**Zn4Te2SeS (Amm2): lattice parameter a as controlled by share of Zn replaced by Cu**

The aim is to find the share of Zn replaced by Cu at which Zn4Te2SeS (Amm2) has a lattice parameter a of 4.1463 Å (tolerance 0.0030 Å). Calculations were run with PBE in VASP 6.6.1. The available settings are limited to 0, 6.25, 12.5 and 25 %.

A first calculation at 25 % returns 4.1085 Å.

An undershoot at the very first run, which used the outermost setting, leaves a single direction open. Moving one step in that direction, to 6.25 %, gives 4.1659 Å.

From a linear estimate the target should lie at roughly 12.7 %. The run is made at 12.5 %, the closest available setting, and returns 4.1481 Å.

As this is close enough to the target of 4.1463 Å, no further runs were needed.

All of the runs described above are given in the following table, in the order in which they were made.

\begin{tabular}{lr}
\hline
share replaced (\%) & a (Å) \\
\hline
25 & 4.1085 \\
6.25 & 4.1659 \\
12.5 & 4.1481 \\
\hline
\end{tabular}